Choice of share of Ti replaced by Sn for a target formation energy in HfTi3O8 (P3m1)

For HfTi3O8 (P3m1) I look for the share of Ti replaced by Sn that brings the formation energy to -1.762 eV/atom within 0.070 eV/atom. The runs are PBE calculations done in VASP. Only the settings 0, 33.3, 66.7 and 100 % are open to calculation.

The run at 0 % comes first and gives -3.111 eV/atom. The first run used a setting at one end of the available range, and its result was too low. Only the settings on one side of it are left, so I run 66.7 % next. It gives -2.235 eV/atom. The direction was right but the step too short. At 100 %, further on, the result is -1.762 eV/atom. With this value inside the tolerance, the search is complete after three runs.